**Tuning the density of CdHg4Te5 (I-4m2) by varying the biaxial strain in the (001) plane**

The aim was a density of 7.36 g/cm³ for CdHg4Te5 (I-4m2), within 0.01 g/cm³, by varying the biaxial strain in the (001) plane. Calculations used vdW-DF-cx in SIESTA 5.4.2. Only -3.6, -2.4, -1.2 and 0 % are available as settings for the runs.

Starting at -3.6 %, we obtain 7.48 g/cm³.

It is known that stretching a crystal usually lowers its density. The result so far was too high, so the next setting was -2.4 %. This gave 7.42 g/cm³.

From a straight line through the last two results, the target lies at about -1.2 %. At -1.2 %, the closest setting, the value is 7.37 g/cm³.

The search stops here, since the result matches 7.36 g/cm³ within the tolerance.